## The effective electron mass of Ge2SiN4 (Cc) and the pressure that delivers it

The question is simple: for which pressure does the effective electron mass of Ge2SiN4 (Cc) come to 0.30 mₑ, within a margin of 0.01 mₑ? Calculations with PBEsol in Quantum ESPRESSO supply the answer. The calculations can only be run at a fixed set of settings, however: 0, 4, 8 and 16 GPa.

A first calculation at 4 GPa comes out at 0.32 mₑ.

So far the value is too high, and with a single run there is no telling which direction helps. At 0 GPa, the second run gives 0.30 mₑ.

That lies within the tolerance, and no further runs are needed.